### A target electron affinity among films that contain oxygen

The aim is to find, among 11 films that contain oxygen, one with an electron affinity of 4.7 eV, within 0.1 eV. Candidates are calculated one after another with LDA in Quantum ESPRESSO. Previous calculations provide the band gap for all candidates:

| candidate | crystal structure | film | band gap (eV) |
|---|---|---|---|
| InGaZnO4(11-20) | R3m | 6.6 Å | 1.7 |
| ZnCdO2(11-20) | R3m | 5.0 Å | 1.0 |
| Mg2ZnO3(100) | P2_1/m | 5.1 Å | 1.0 |
| ZrO2(100) | P4_2/nmc | 7.1 Å | 3.3 |
| TaNO(001) | P2_1/c | 7.6 Å | 1.8 |
| MgSiO3(001) | Pnma | 9.5 Å | 3.6 |
| LiNbO3(11-20) | R3c | 7.6 Å | 2.7 |
| V2O5(010) | Pmmn | 17.4 Å | 0.5 |
| ScInCu2O4(11-20) | P-3m1 | 4.8 Å | 0.5 |
| AgTcO4(001) | I4_1/a | 8.3 Å | 1.0 |
| LaTaO4(001) | P2_1/c | 3.8 Å | 4.3 |

In films that contain oxygen, as earlier results show, the electron affinity mostly falls as the band gap rises: a larger band gap goes with a smaller electron affinity. This guides the search. For a start, Mg2ZnO3(100) is taken. Its electron affinity is 5.7 eV. Too high. The search moves to a larger band gap and takes TaNO(001) (1.8 eV). Its result is 5.4 eV. A straight line through the last two results reaches the target at a band gap near 3.7 eV. Next is MgSiO3(001), closest at 3.6 eV, which gives 3.4 eV. Joining the last two results by a straight line suggests a band gap of about 2.4 eV. LiNbO3(11-20), at 2.7 eV, is the nearest remaining candidate and gives 4.7 eV. This is the crystal the search was aiming for.